Dependence of the density of AlGaSbAs (R3m) on biaxial strain in the (0001) plane

For AlGaSbAs (R3m), the biaxial strain in the (0001) plane is sought at which the density comes to 4.45 g/cm³, with a tolerance of 0.01 g/cm³. The runs are PBE calculations performed in CP2K 2026.2. Calculations can be carried out only at -0.8, 0, +0.8 and +1.6 %.

A first calculation at 0 % gives 4.53 g/cm³. The current value is too high. It is known that stretching a crystal usually lowers its density. The search therefore moves to +0.8 %, which yields 4.47 g/cm³. Since the last step moved towards the target without reaching it, the setting is advanced further, to +1.6 %, where the value is 4.42 g/cm³. The available settings do not include one that reaches 4.45 g/cm³ within the tolerance. The results for the neighbouring settings +0.8 % and +1.6 % lie on either side of it, with +0.8 % the closer at 4.47 g/cm³. Linear interpolation between these results gives about +1.12 %.